Which biaxial strain in the (0001) plane yields the wanted mean nearest-neighbour distance in W4Se5S3 (P3m1)

Which biaxial strain in the (0001) plane gives W4Se5S3 (P3m1) a mean nearest-neighbour distance of 2.4727 Å? A deviation of up to 0.0010 Å is accepted. The mean nearest-neighbour distance is calculated with PBE+D3(BJ) in VASP. The choice of setting is limited to -2, -1, 0, +1 and +2 %.

Start at 0 %. This gives 2.4835 Å. The value so far is too high. Since stretching a crystal usually moves its atoms apart, the next setting is -2 %. It gives 2.4722 Å. Close enough to the target of 2.4727 Å. The search ends after two runs.